Target shear modulus within crystals of space group P-3m1

Among 14 crystals of space group P-3m1, one with a shear modulus of 63.62 GPa within 7.00 GPa is sought. LDA calculations in Quantum ESPRESSO, one candidate at a time. The mean nearest-neighbour distance of the candidates, from earlier calculations:

```
candidate,mean nearest-neighbour distance (Å)
AlIn2As3,2.71
ScGaCu2O4,1.86
Ba3Zn2Cd,3.42
MgBe2P2,2.27
Ti3RuOs2,2.62
ScInCu2O4,1.88
CdPb2S3,2.80
Sn3TeSe2,2.98
Hf2TaC3,2.25
ZrHfSe4,2.65
ScAlCu2O4,1.86
Hf2TiC3,2.23
Sr2CaF6,2.37
Cd3Pd2,2.68
```

For crystals of space group P-3m1, earlier results link a larger mean nearest-neighbour distance mostly to a lower shear modulus. The choice of candidates follows this. Starting with Cd3Pd2: shear modulus 26.92 GPa. Since the result falls short, the next pick has a smaller mean nearest-neighbour distance: Sr2CaF6 at 2.37 Å, yielding 39.14 GPa. Below the target, so a smaller mean nearest-neighbour distance is tried next. Hf2TaC3, at 2.25 Å, gives 221.22 GPa. Linear estimate for mean nearest-neighbour distance: about 2.35 Å. Next MgBe2P2, the nearest remaining at 2.27 Å: 63.05 GPa. This crystal is the one looked for, and the search ends here.